Finding a crystal with a target estimated Vickers hardness among crystals that contain phosphorus

Using MACE at the MACE-MPA-0 level, I search 12 crystals that contain phosphorus for an estimated Vickers hardness of 5.12 GPa, with a tolerance of 0.09 GPa, calculating one candidate at a time. The bulk modulus of each candidate is known from earlier calculations and is listed in the table below.

| candidate | bulk modulus (GPa) |
|---|---|
| GaInP2 (R3m) | 70.3 |
| Al4InAs2P3 (Imm2) | 84.6 |
| Al2AsP (P-4m2) | 91.7 |
| Al2Ga4As3P3 (P1) | 80.8 |
| Ga5AsP4 (Imm2) | 79.3 |
| Al3B3AsP5 (Pmm2) | 79.4 |
| Al2GaInP2N2 (Pm) | 102.4 |
| Ga3InSbAs2P (Pmm2) | 57.9 |
| AlB3P2N2 (P3m1) | 175.4 |
| AlGaBP3 (Imm2) | 87.5 |
| Ga2BP3 (P3m1) | 89.9 |
| GaIn2As2P (P3m1) | 58.1 |

Earlier results for crystals that contain phosphorus show that those with a higher bulk modulus mostly have a higher estimated Vickers hardness. I use this trend to guide the choice of the next candidate. I start with Al2AsP, whose estimated Vickers hardness comes out as 6.17 GPa. Since the value is too high, the next candidate should have a lower bulk modulus. I take Ga5AsP4 (79.3 GPa), which yields 6.38 GPa. The result for Ga5AsP4 moved away from the target, against the rule of thumb, so the bulk modulus is not all that matters. With the result above the target, I move to GaIn2As2P, whose bulk modulus of 58.1 GPa is lower. The calculation gives 3.76 GPa. A linear estimate from the last two points gives a bulk modulus of about 69.1 GPa. I therefore calculate GaInP2, with 70.3 GPa the closest remaining, and get 5.13 GPa. This crystal matches the target of 5.12 GPa within the tolerance, so it is the one I was looking for. The search took four runs.